Among 10 crystals of space group P31c, one with a mean nearest-neighbour distance of 2.057 Å, within 0.030 Å, is sought. Candidates are calculated one at a time with MACE-MPA-0 in MACE. Each candidate's mean atomic mass, known beforehand, is given below.

```
candidate,mean atomic mass (u)
Si3N4,20.04
Ge3N4,39.13
Sn3N4,58.88
KAlGeO4,28.96
KAlSnO4,35.54
Si3Ge3N8,29.59
Ge3Sb4,100.70
Ge3As4,73.94
Ge3P4,48.83
KAlSiO4,22.59
```

Earlier results for crystals of space group P31c show that those with a higher mean atomic mass mostly have a larger mean nearest-neighbour distance. The choice of candidate follows this rule.

For KAlSiO4, the first candidate, the mean nearest-neighbour distance comes out as 1.848 Å.

The result is too low, which points to a higher mean atomic mass. The next candidate is therefore Ge3N4, with a mean atomic mass of 39.13 u, and it gives 1.854 Å.

This result is too low, so a crystal with a higher mean atomic mass is taken next: Sn3N4, with a mean atomic mass of 58.88 u. It gives 2.046 Å.

The crystal sought is thus found, its value meeting the target of 2.057 Å within the tolerance.